This section searches 8 crystals of space group Cmme that contain oxygen for one whose formation energy is −3.2943 eV/atom, within 0.0300 eV/atom. Each candidate is calculated separately with PBEsol in Quantum ESPRESSO.

The mean atomic mass of each candidate is already known and is listed below.

```
candidate  mean atomic mass (u)
InAgO                     79.56
NaAuO                     78.65
CuAuO                     92.17
Y3TaO7                    50.88
InAuO                    109.26
CuAgO                     62.47
InCuO                     64.79
LiAuO                     73.30
```

In selecting candidates, use was made of the observation that crystals of space group Cmme that contain oxygen with a higher mean atomic mass mostly have a higher formation energy, according to earlier results.

1. InAuO is calculated first and gives −0.2654 eV/atom.
2. The value exceeds the target. The next candidate therefore has a lower mean atomic mass: Y3TaO7, at 50.88 u, which gives −3.2753 eV/atom.

Its value lies within the tolerance, and it is thus the crystal sought.